**Finding the strain along [010] under uniaxial stress that gives MgSn2O5 (Cmcm) a target minimum direct gap**

To find the strain along [010] under uniaxial stress at which MgSn2O5 (Cmcm) has a minimum direct gap of 1.949 eV (within 0.009 eV), I ran a series of PBE calculations in SIESTA 5.4.2. Structural relaxation was carried out separately, with PBEsol, prior to these calculations. The available settings are limited to -1, 0, +1 and +2 %, so the answer has to be taken from among these.

At 0 %, the calculation gives 2.008 eV.
That is too high, and a single run does not show which way to go, so the next run was at −1 %. It gave 2.046 eV.
Linearly, the target would be reached at about +1.6 %. The nearest setting available is +2 %, and it yields 1.921 eV.
Drawing a straight line through the two most recent points puts the target near +1.3 %, so the next run is at +1 %, the closest setting available, and it yields 1.966 eV.
Between +1 % and +2 %, two adjacent settings, the result passes the target of 1.949 eV, but neither lies within the tolerance. The search therefore concludes without a match. The nearest result is that of +1 %, at 1.966 eV, and a straight line between the two results suggests the target would be reached at approximately +1.4 %.